We want to know at which pressure the density of Rb2S (antifluorite) comes to 3.656 g/cm³, allowing a deviation of 0.040 g/cm³. Calculations with LDA in VASP give the answer. The runs can only be made at the following settings: 0, 2, 4, 6 and 8 GPa.

The first run, at 0 GPa, gives 3.154 g/cm³.

To correct a value that is too low, we use the fact that pressure raises the density. This leads to 2 GPa, and the run gives 3.417 g/cm³.

From the last two runs, a linear estimate gives about 3.8 GPa. The run at 4 GPa, the nearest setting available, yields 3.628 g/cm³.

Since this is close enough to 3.656 g/cm³, the search is complete.